# Locating a given ionisation energy among films that contain strontium

The aim is to identify, among 12 films that contain strontium, a crystal whose ionisation energy is 6.02 eV to within 0.20 eV. Candidates are calculated one after another with PBEsol using the unnamed code. For reference, the band gaps of the candidates, taken from earlier calculations, are as follows.

```
candidate              crystal structure                   film  band gap (eV)
SrCl2(110)                      fluorite                 12.2 Å          4.609
SrCaO4(100)                         I422                  4.9 Å          2.357
SrCoGe2O6(001)                      C2/c                 10.5 Å          0.284
BaSrZn2S2O2(010)                    Amm2                  3.9 Å          2.713
SrBi2O6(11-20)                     P-31m                  5.6 Å          0.956
SrN6(010)                           Fddd                 11.5 Å          3.407
Sr2Ca2Bi2O(100)                     Imm2                  4.8 Å          0.607
SrCaZn4P4(010)                      C2/m                  4.0 Å          1.608
SrF2(110)                       fluorite                  4.1 Å          5.952
Sr3SiO(001)                         Pnma                  7.0 Å          0.175
SrZnCdAs2(11-20)                    P3m1                  6.5 Å          0.393
Rb3Sr3C3S2O7F3(11-20)                  –  8 Å, S at the surface          3.116
```

The choice of candidate is guided by earlier results for films that contain strontium: where the band gap is larger, the ionisation energy is mostly higher as well.

The search starts with Rb3Sr3C3S2O7F3(11-20), which gives 5.24 eV. Since the result is below target, SrCl2(110) is chosen for its larger band gap of 4.609 eV. It gives 6.12 eV. The result is close enough to 6.02 eV, so this is the crystal that was looked for. The search took two runs.